**Density of Zn3Pt3Sb2 (Pmm2) as a function of pressure**

The aim here is to find the pressure at which Zn3Pt3Sb2 (Pmm2) has a density of 12.836 g/cm³, within 0.040 g/cm³. The density was calculated with PET-OMAD-S in UPET. Runs could be performed only at 0, 2, 4 and 8 GPa.

A first run at 0 GPa gives 12.602 g/cm³. At this point the value is too low. It is known that pressure raises the density. Following this, we chose 4 GPa, which gives 13.040 g/cm³. Fitting a straight line to the last two points gives an estimate of about 2.1 GPa. The next run is at the nearest available setting, 2 GPa, and gives 12.835 g/cm³. This is within the tolerance, so the search is complete.